For MgZn2O3 (Cmc2_1), the uniaxial stress depends on the strain along [010] under uniaxial stress. Using PET-OMat-S in UPET, we search for the strain along [010] under uniaxial stress that gives 2.02 GPa, within 0.20 GPa. Consider only -1.6, -0.8, +0.8 and +1.6 %, since runs at any other setting are not possible here.

Start with -1.6 %. The result is -1.89 GPa. The current result is too low. It is known that more stretching needs more tensile stress. The search therefore moves to -0.8 %, which gives -0.95 GPa. A linear estimate based on the last two runs gives about +1.73 %. At +1.6 %, the nearest available setting, the result is 2.05 GPa. This meets the target of 2.02 GPa within the tolerance. The search ends after three runs.